## Which pressure gives CuAgCl2 (P-4m2) the required volume per atom

PBEsol calculations in GPAW 26.7.0 locate the pressure that gives CuAgCl2 (P-4m2) a volume per atom of 21.7 Å³, within 0.1 Å³. We can run calculations only at 0, 1, 2, 3 and 4 GPa.

A first calculation at 4 GPa returns 19.8 Å³. The current result is too low, and pressure lowers the volume per atom. The search therefore tries 3 GPa next and obtains 20.3 Å³. A linear estimate from the last two results points to roughly 0.2 GPa, so the next run goes to 0 GPa, the closest available setting, and returns 21.7 Å³. The result lies within the tolerance, which ends the search after three runs.